For LiGaAsCl (I2_12_12_1) I look for the biaxial strain in the (010) plane at which the mean nearest-neighbour distance comes to 2.416 Å, within 0.001 Å, using PBE calculations in GPAW. For this question I work with the settings -2, -1, 0, +1 and +2 % only, because those are the ones at which a run can be done.

At 0 % I obtain 2.423 Å.

Since the value is too high and stretching a crystal usually moves its atoms apart, I shift to −1 %. The result there is 2.420 Å.

Drawing a straight line through the last two results, I expect the target near −2.3 %. I take the closest available setting, −2 %, and get 2.417 Å.

That is within the tolerance, so I stop here.